The following question is considered: at which biaxial strain in the (0001) plane is a minimum direct gap of 0.47 eV obtained for ZnCdSeS (P3m1), within 0.01 eV? It is answered by calculations with PBE in SIESTA 5.4.2. The crystal structures had been relaxed beforehand with PBEsol. The settings open to calculation are restricted to -3, -2, -1 and 0 %.

The first run, at 0 %, gives 0.76 eV. A value that is too high was obtained in the first run, which used the end point of the range of settings. The remaining settings all lie on one side of it, and -2 % is taken next. It gives 0.59 eV. A straight line drawn through the last two points meets the target at about -3.4 %. The next run is carried out at the nearest available setting, -3 %, with the result 0.47 eV. This is within the tolerance, and the search ends.